Among 13 crystals that contain boron, I looked for one with a density of 7.43 g/cm³ within 0.30 g/cm³, calculating the density with PBE in the unnamed plane-wave code for one candidate at a time. The table below gives the known mean atomic mass of every candidate.

```
candidate	structure	mean atomic mass (u)
SiB6	P6mm	13
Ag3B	P-6m2	84
Al2BP3	P6_3mc	26
BN	NiAs type	12
WBO4	P4/mmm	43
SrPd2B3	Pma2	55
Si3B4	P-6	18
AlB2P3	P4/mmm	24
B3N2Cl	P6/mmm	16
AlBN2	chalcopyrite	16
B6N	P-1	11
BaB	I4mm	74
BN	P3m1	12
```

For crystals that contain boron, previous results indicate that the density is mostly higher when the mean atomic mass is higher. This guided my selection.

The search opened with BN (P3m1), which yielded 3.46 g/cm³.

This is too low, so I turned to a crystal with a higher mean atomic mass: SrPd2B3, whose mean atomic mass is 55 u. It gave 7.29 g/cm³.

This crystal is therefore the one I was looking for.